Selection among crystals of four elements by effective hole mass

Target: effective hole mass = 0.345 mₑ ± 0.070 mₑ. Candidates: 14 crystals of four elements. Method: r2SCAN+D3(BJ)-ATM in the unnamed code, one candidate per run. Before the calculations reported here, each structure was relaxed using r2SCAN.

The band gap of each candidate is known from earlier calculations and is listed below.

| candidate | band gap (eV) |
|---|---|
| GaCd2AgS4 (I-42m) | 1.451 |
| Ti2SiGeO8 (C2) | 4.579 |
| Al2Ga3InP6 (C2) | 1.875 |
| Li2YSbSe4 (P2/m) | 1.371 |
| Si2Ge3SnN8 (Pm) | 2.736 |
| ZrHf2GeO8 (R3m) | 2.806 |
| Al2Ga2As3P (P-4m2) | 1.587 |
| GaCd2AgSe4 (I-42m) | 0.886 |
| Sc2AlInO6 (R3) | 4.533 |
| ZrHf2SnO8 (R3m) | 3.416 |
| LaLuNb2S8 (I-4) | 1.225 |
| Si3Ge2SnN8 (Pm) | 3.081 |
| Ti2SiGeO8 (Immm) | 1.622 |
| TaNbV2O10 (Pm) | 2.046 |

In earlier results for crystals of four elements, the effective hole mass mostly rises with the band gap: a larger band gap goes with a larger effective hole mass. The candidates are chosen accordingly.

The first run, on Si2Ge3SnN8, yields 1.427 mₑ. Too high. Next: GaCd2AgSe4, with a smaller band gap (0.886 eV). Result: 0.277 mₑ. With this result the crystal matches the target of 0.345 mₑ within the tolerance, and the search stops.